Setting the volume per atom of FeNi6Pt (P4/mmm) with the biaxial strain in the (001) plane: a worked example

In this example we search for a value of the biaxial strain in the (001) plane. At that value, the volume per atom of FeNi6Pt (P4/mmm) should be 11.81 Å³, give or take 0.02 Å³. We use PET-OMat-S in UPET for every run. Only the following settings can be chosen for a run: 0, +1.5, +3 and +4.5 %.

Let us start with 0 %. The result is 11.56 Å³. The current value is too low. Here the physics helps, since stretching a crystal usually gives it more volume. The next setting is therefore +3 %. It gives 11.82 Å³. We have hit the target within the tolerance. The search is over. The runs also allow an interpolation. It puts the setting for exactly 11.81 Å³ at about +2.88 %.